## Selection of crystals that contain oxygen by volume per atom

The question was which of 11 crystals that contain oxygen had a volume per atom of 13.155 Å³, within 0.200 Å³. The volume per atom was calculated for one candidate at a time with PET-OMAD-S in UPET 0.3.1. For all candidates, the mean atomic mass was known beforehand:

```
candidate    structure  mean atomic mass (u)
La3Ti2N3O4       I-4m2                 51.54
SiO2        P2_12_12_1                 20.03
LaNbO4           P-4m2                 49.30
CO2              I-42d                 14.67
CdTiO3             R-3                 41.65
BaW2PbO8           I-4                 70.02
ZnO           P4_2/mnm                 40.69
Zr3HfO8           Immm                 48.35
MgZn2HgO4         P3m1                 52.46
Cs2O              R-3m                 93.94
HfSiO4          I4_1md                 45.10
```

Among crystals that contain oxygen, a higher mean atomic mass had mostly gone with a larger volume per atom in earlier results. The choice was guided by this. The calculation for BaW2PbO8, the starting candidate, gave 15.679 Å³. A candidate with a lower mean atomic mass was needed because the result was too high. MgZn2HgO4, with 52.46 u, gave 12.997 Å³. As this crystal met the target of 13.155 Å³, it was taken as the result of the search.